From a set of 10 crystals that contain magnesium, a crystal with a longitudinal speed of sound of 4.98 km/s, within 0.20 km/s, is to be found. For this, PBE calculations in GPAW 26.7.0 are carried out on one candidate after another.

The following table gives, for each candidate, the volume per atom taken from earlier calculations.

```
candidate  structure  volume per atom (Å³)
Y2MgB6          R-3m                11.351
MgPb3          P-6m2                29.511
MgS         wurtzite                23.078
MgAl         WC type                19.405
Mg8SiSn3       Pm-3m                24.979
Mg4SiGe       P4/mmm                21.730
CaMgAsI         Pmm2                37.322
Mg4SiSn       P4/mmm                23.748
Y2MgSe4       spinel                28.399
Mg3ZnO4         P3m1                12.267
```

Among crystals that contain magnesium, earlier results indicate that a larger volume per atom mostly goes with a lower longitudinal speed of sound. The search uses this as a guide.

The first calculation concerns MgS. Its longitudinal speed of sound comes out at 6.34 km/s. Since the value exceeds the target, the next candidate should have a larger volume per atom. The calculation for Y2MgSe4, whose volume per atom is 28.399 Å³, gives 4.23 km/s. The straight line defined by the two most recent results reaches the target at a volume per atom near 26.508 Å³. Accordingly, Mg8SiSn3 is calculated next, its volume per atom of 24.979 Å³ being the closest among those left. The result is 5.03 km/s. This crystal is therefore the one sought, and the search ends here.